# Screening crystals that contain carbon by mean nearest-neighbour distance

Which of 11 crystals that contain carbon has a mean nearest-neighbour distance of 2.190 Å, within 0.030 Å? We calculate the mean nearest-neighbour distance for one candidate at a time with SevenNet-l3i5 in SevenNet.

The mean atomic mass of every candidate is already known and is listed below.

```
candidate       mean atomic mass (u)
Bi2TeC (Cm)                    139.4
Si3CO8 (P3m1)                   18.7
Ti3CN2 (P-3m1)                  30.6
TaNb2C3 (Immm)                  67.1
Al2TeC (R3m)                    48.4
TaV2C3 (P-6m2)                  53.1
HfCrCN (R3m)                    64.1
TiVC2 (Imma)                    30.7
TiWC (R3m)                      81.2
SnC2O6 (C2)                     26.5
Zr6CN5 (C2/m)                   52.4
```

Earlier results for crystals that contain carbon show that those with a higher mean atomic mass mostly have a larger mean nearest-neighbour distance. This guides the choice of the next candidate.

1. Starting with SnC2O6, we get 1.448 Å.
2. Since the value is below the target, the next choice is TiWC, whose mean atomic mass is higher at 81.2 u. The result is 2.106 Å.
3. The result falls short of the target. We pick a crystal with a higher mean atomic mass, Bi2TeC at 139.4 u, and obtain 2.659 Å.

This search ends after three runs with no match for the target of 2.190 Å. By the search rule, the mean atomic mass of the wanted crystal should lie between 81.2 u and 139.4 u. No candidate left on the list has a mean atomic mass there. The best result so far was that of TiWC, at 2.106 Å.